We look for the strain along a shortest lattice vector under uniaxial stress that brings the minimum direct gap of WMoO6 (single layer) to 2.805 eV within 0.020 eV, calculating with r2SCAN in VASP 6.6.1. All calculations start from structures that were relaxed earlier with PBE. The possible settings for a run are limited to -2.4, -1.2, 0, +1.2 and +2.4 %, so the answer has to be found among these values.

The first run, at 0 %, gives 2.563 eV. This is too low. One run does not show which way to move, so a second run is made at +2.4 %. It gives 2.300 eV. Assuming a straight-line dependence through the last two runs, the target would be met at about -2.2 %. At -2.4 %, the nearest available setting, the result is 2.799 eV. The result lies close enough to the target of 2.805 eV, and the search stops after three runs.